At what biaxial strain in the (100) plane does the strain normal to the plane of NbTe4 (P4/mcc) reach -0.354 %, within 0.080 %? Calculations with MACE-MPA-0 in MACE answer this. Only -1.5, -0.75, +0.75 and +1.5 % are open to calculation.

Start at +1.5 %. This gives -0.783 %.

Current value: too low. Because a crystal that is stretched in a plane usually gets thinner across it, we move to +0.75 %. Result: -0.401 %.

The target is -0.354 %, and this result lies within the tolerance. We stop here.